The question here is which pressure brings the minimum optical phonon frequency of BaTiO3 (R3m) to 130.5 cm⁻¹, within 3.0 cm⁻¹. I ran PBEsol in VASP to find it. The available runs cover 0, 2.5, 5 and 7.5 GPa and nothing in between.

My first calculation is at 0 GPa. It gives 163.4 cm⁻¹. My first run used a setting at one end of the available range, and the value came out too high. That left only the settings on one side. I ran 5 GPa next, and it gave 130.8 cm⁻¹. This lies close enough to the target of 130.5 cm⁻¹, and I stopped after two runs.